The question here is which of 10 crystals that contain barium has a minimum direct gap of 2.96 eV, within 0.10 eV. The minimum direct gap is calculated for one candidate at a time with HSE06@PBE in GPAW. The structures used here were relaxed beforehand with PBEsol, a separate method from the one used for the properties. Each candidate's mean atomic mass is already known and serves as a guide. The values are listed below.

| candidate | mean atomic mass (u) |
|---|---|
| Ba3SeS2 (P-6m2) | 93 |
| BaS2 (C2/c) | 67 |
| BaNaNbSnO6 (F-43m) | 47 |
| Ba3Ta2SnO9 (P-3m1) | 69 |
| BaInAs (P3m1) | 109 |
| BaCO3 (C2/m) | 39 |
| BaNa4S2I2 (P4/mmm) | 61 |
| BaSn2PbO6 (Imm2) | 68 |
| BaNa4S2Cl2 (P4/mmm) | 40 |
| BaGeO3 (P6_3mc) | 52 |

In earlier results for crystals that contain barium, crystals whose mean atomic mass is higher mostly have a minimum direct gap that is smaller, which serves as a guide for the selection.

For BaGeO3, the first crystal calculated, the minimum direct gap is 5.45 eV. This is too high, so the next candidate should have a higher mean atomic mass. The choice is Ba3Ta2SnO9, whose mean atomic mass is 69 u, and it gives 2.67 eV. Following a straight line through the previous two results, the target should lie at a mean atomic mass near 67 u. Of the crystals not yet calculated, BaS2 (67 u) is closest, giving 2.61 eV. Here the rule of thumb fails: BaS2 moves the result away from the target, showing that the mean atomic mass alone does not determine it. The workflow continues with another candidate. With the last result too low, BaNa4S2I2 is chosen next for its lower mean atomic mass of 61 u. Its calculation gives 2.99 eV. Since the result lies within the tolerance around the target of 2.96 eV, this crystal is the one sought, and the search is complete.